# Selecting among crystals that contain cadmium by bulk modulus

The aim is to find, among 13 crystals that contain cadmium, one whose bulk modulus equals 55.08 GPa within 1.00 GPa. Candidates are calculated one at a time with PBE, using the unnamed plane-wave code. The following table lists the mean nearest-neighbour distance of the candidates, taken from earlier calculations.

<table>
<tr><th>candidate</th><th>structure</th><th>mean nearest-neighbour distance (Å)</th></tr>
<tr><td>MgZn2Cd2S5</td><td>R3m</td><td>2.422</td></tr>
<tr><td>BaMgCd4Sb4</td><td>P2/m</td><td>2.980</td></tr>
<tr><td>Cd3Hg2Se2S3</td><td>R3m</td><td>2.599</td></tr>
<tr><td>Li4CdP2</td><td>R-3m</td><td>2.494</td></tr>
<tr><td>CdHg5Te6</td><td>Pm</td><td>2.874</td></tr>
<tr><td>CdHgS2</td><td>P-4m2</td><td>2.574</td></tr>
<tr><td>BaSrCd4Sb4</td><td>P2/m</td><td>3.025</td></tr>
<tr><td>YCd4BiO4</td><td>P4/mmm</td><td>2.347</td></tr>
<tr><td>Zn2Cd2SeS3</td><td>P3m1</td><td>2.446</td></tr>
<tr><td>Be2CdHgS4</td><td>P3m1</td><td>2.222</td></tr>
<tr><td>CdTe</td><td>wurtzite</td><td>2.865</td></tr>
<tr><td>CdPbSe2</td><td>R-3m</td><td>2.960</td></tr>
<tr><td>CdHgTeS</td><td>P-4m2</td><td>2.677</td></tr>
</table>

Earlier results for crystals that contain cadmium show that those with a larger mean nearest-neighbour distance mostly have a lower bulk modulus. This guides the choice of candidates.

We start with CdHgS2, which gives 51.81 GPa.

To raise the result, we select Li4CdP2, with a smaller mean nearest-neighbour distance of 2.494 Å. Its value is 33.63 GPa.

The value for Li4CdP2 lies further from the target than expected from the mean nearest-neighbour distance. This shows that the mean nearest-neighbour distance is not all that counts. The search proceeds. Being below the target, the result calls for a smaller mean nearest-neighbour distance. The next candidate, Be2CdHgS4 at 2.222 Å, gives 63.41 GPa.

Drawing a straight line through the last two points gives a mean nearest-neighbour distance of about 2.298 Å for the target. YCd4BiO4, with 2.347 Å, is the nearest of those left and gives 68.68 GPa.

The result for YCd4BiO4 does not follow the expected trend and moves away from the target. The mean nearest-neighbour distance is therefore not the sole influence, and further candidates are calculated. To lower the result, we select Zn2Cd2SeS3, with a larger mean nearest-neighbour distance of 2.446 Å. Its value is 55.54 GPa.

It is the crystal that was looked for, and the search ends here.